For Al2PN (P3m1), the share of P replaced by As is varied until the volume per atom comes to 15.20 Å³ within 0.06 Å³, with each run calculated by PBEsol in GPAW. The available settings are 0, 33.3, 66.7 and 100 %, and runs at settings in between are not possible.

The search begins at 100 %, which gives 15.98 Å³. Starting from an end setting gave a result that is too high. The search therefore proceeds in the one direction left open, to 33.3 %, where the result is 15.32 Å³.

Since the value moved the right way but fell short, 0 % is tried next, with a result of 15.01 Å³. The search ends without a setting that meets the tolerance. Results for the neighbouring settings 0 % and 33.3 % bracket 15.20 Å³, yet both miss it. Closest is 33.3 %, with 15.32 Å³, and linear interpolation places the target near 20 %.